The question was at which biaxial strain in the (001) plane the minimum direct gap of LaTiAlPbO6 (P4_2/mmc) reached 2.618 eV, within 0.006 eV. I answered it with calculations using r2SCAN in VASP. I was limited to runs at -3, -2, -1 and 0 %, so no intermediate settings were tried.

At −1 %, the first result was 2.579 eV. The value was below the target, but a single run gave no direction, so I tried 0 % as well. That gave 2.620 eV.

That was within the tolerance of the target, so the search stopped there. Interpolating between the runs, exactly 2.618 eV would have been reached at about −0.05 %.